**Finding the biaxial strain in the (111) plane that gives NbCr2 (cubic Laves) a set in-plane stress**

At which biaxial strain in the (111) plane does NbCr2 (cubic Laves) reach an in-plane stress of 5.460 GPa, within 0.600 GPa? PBE calculations in VASP 6.6.1 answer this. The available settings are -2, -1, +1 and +2 %, and no others.

The run at +1 % comes out at 2.893 GPa. So far the value is too low, and more stretching needs more tensile stress. This points to +2 %, giving 5.578 GPa. This is within the tolerance of the target, so the search ends. Exactly 5.460 GPa would need about +1.96 %, by interpolation between runs.